### Finding the biaxial strain in the (001) plane at which BaCdPF (P4/nmm) reached a chosen maximum zone-centre phonon frequency without LO shift

For BaCdPF (P4/nmm), the biaxial strain in the (001) plane was varied to bring the maximum zone-centre phonon frequency without LO shift to 287.8 cm⁻¹, within 0.9 cm⁻¹. Each run was an LDA calculation in VASP 6.6.1. Because runs were possible at 0, +1.5, +3 and +4.5 % only, the search was restricted to this set of settings.

At 0 %, the first calculation gave 300.0 cm⁻¹.

With the first result too high at the outermost setting, only one direction was left to search. I then ran +1.5 %, and it gave 293.8 cm⁻¹.

A linear estimate from the last two runs put the target at about +3.0 %. The closest setting available was +3 %, and the run there gave 287.7 cm⁻¹.

This was within the tolerance of the target, so the search ended.